The volume per atom of Zr4HfN5 (I4/m) as a function of biaxial strain in the (100) plane

At what biaxial strain in the (100) plane would the volume per atom of Zr4HfN5 (I4/m) reach 12.536 Å³, within 0.040 Å³? Calculations with revPBE in SIESTA 5.4.2 were used to find out. Only a fixed set of settings was available for the simulations: 0, +1.2, +2.4 and +3.6 %.

The first run, at 0 %, gave 12.251 Å³. The value so far was too low. Since stretching a crystal usually gives it more volume, the next run used +2.4 %, which gave 12.677 Å³. A straight line through the last two runs reached the target at about +1.6 %. The nearest available setting was +1.2 %, which gave 12.458 Å³. In the end the target of 12.536 Å³ was bracketed but not met. The results for the neighbouring settings +1.2 % and +2.4 % both fell outside the tolerance, with +1.2 % nearer at 12.458 Å³. Joining them with a straight line gave an estimate of about +1.6 % for the point where the target would be reached.